Determination of the biaxial strain in the (001) plane at which ZrHfTi2O8 (C222) attains a specified in-plane stress

The aim is to find the biaxial strain in the (001) plane at which ZrHfTi2O8 (C222) has an in-plane stress of -1.4 GPa, to within 0.3 GPa. Calculations were performed with PBEsol using VASP. Results exist for the settings -1.5, -0.75, +0.75 and +1.5 % only. Intermediate settings were not computed.

At -1.5 %, the initial calculation yields -3.0 GPa.

As more stretching needs more tensile stress, and the value obtained so far was too low, the search continued with +0.75 %. The result was 1.5 GPa.

From the last two points, a linear estimate puts the target at roughly -0.70 %. The nearest setting is -0.75 %, where the result is -1.5 GPa.

The search therefore ends, having required three runs in total.